### Search among crystals that contain selenium for a target maximum zone-centre phonon frequency without LO shift

This entry searches 11 crystals that contain selenium for a maximum zone-centre phonon frequency without LO shift of 256.4 cm⁻¹ within 20.0 cm⁻¹. Each candidate is calculated in turn with PET-OMat-S in UPET 0.3.1. Known values of mean atomic mass for all candidates:

```
candidate            mean atomic mass (u)
BaNiSeO (Cmcm)                         73
Zn3HgSe4 (P-4m2)                       89
Pb5SeS4 (C2/m)                        124
Cd5TeSe2S2 (I-4m2)                     91
MgZnCd3Te4Se (C222)                   102
Mg5TeSe2S2 (I-4m2)                     47
Sn4Te3Se (P4/mmm)                     117
MgBe3Se2S2 (R3m)                       34
Rb5AgSe3 (P-62m)                       86
Zn4TeSe2S (P3m1)                       72
FeSe2 (Pnnm)                           71
```

The candidates are crystals that contain selenium. Earlier results for crystals that contain selenium indicate that a higher mean atomic mass mostly comes with a lower maximum zone-centre phonon frequency without LO shift, and this guides which candidate is tried.

Mg5TeSe2S2 comes first and gives 343.9 cm⁻¹. This is too high, so a crystal with a higher mean atomic mass is next: Zn4TeSe2S, with 72 u. It gives 295.1 cm⁻¹. Linear estimate: a mean atomic mass of about 92 u. The nearest remaining candidate, Cd5TeSe2S2 (91 u), gives 251.3 cm⁻¹. With this result the crystal meets the target of 256.4 cm⁻¹, after three runs in all.